### Finding a crystal with a chosen change in volume per atom among cadmium-doped crystals that contain silicon

We search 10 cadmium-doped crystals that contain silicon for a change in volume per atom of 1.064 %, within 0.100 %. Each candidate needs its own calculation. These use r2SCAN in VASP 6.6.1. Previous calculations provide the distance to the site's neighbours for all candidates. They are listed in the following table.

\begin{tabular}{lrrr}
\hline
candidate & crystal structure & defect & mean distance to neighbours (Å) \\
\hline
ZnSiAs2 & I-42d & Cd-doped, cell of 32 atoms & 2.584 \\
Sc2Si2O7 & Fd-3m & Cd-doped, cell of 44 atoms & 2.138 \\
Al2SiO5 & Pnma & Cd-doped, cell of 32 atoms & 2.167 \\
ScInSi2O7 & C2 & Cd-doped, cell of 44 atoms & 2.325 \\
ReSi & P2\_13 & Cd-doped, cell of 32 atoms & 2.797 \\
Si & diamond & Cd-doped, cell of 54 atoms & 2.520 \\
HfSiO4 & I4\_1/amd & Cd-doped, cell of 36 atoms & 2.317 \\
Mg4SiSnO8 & F-43m & Cd-doped, cell of 28 atoms & 2.244 \\
CaSi2 & R-3m & Cd-doped, cell of 24 atoms & 3.005 \\
SiC & P6\_3mc & Cd-doped, cell of 32 atoms & 2.166 \\
\hline
\end{tabular}

For cadmium-doped crystals that contain silicon, earlier results link two properties. A larger distance to the site's neighbours mostly comes with a smaller change in volume per atom. We pick candidates with this in mind. The first calculation is for Cd-doped ZnSiAs2. It gives 1.472 %. We are above the target. Next is Cd-doped ReSi, with a larger distance to the site's neighbours of 2.797 Å. Its result is 1.298 %. The result is above the target. The next candidate should have a larger distance to the site's neighbours. We take Cd-doped CaSi2, whose distance to the site's neighbours is 3.005 Å. It gives −0.701 %. The search ends here without a match. Based on the results so far and the rule that guided the search, the wanted crystal should have a distance to the site's neighbours between 2.797 Å and 3.005 Å. None of the untried candidates has a distance to the site's neighbours in that range. The closest result was that of Cd-doped ReSi, with 1.298 %. The search took three runs in total.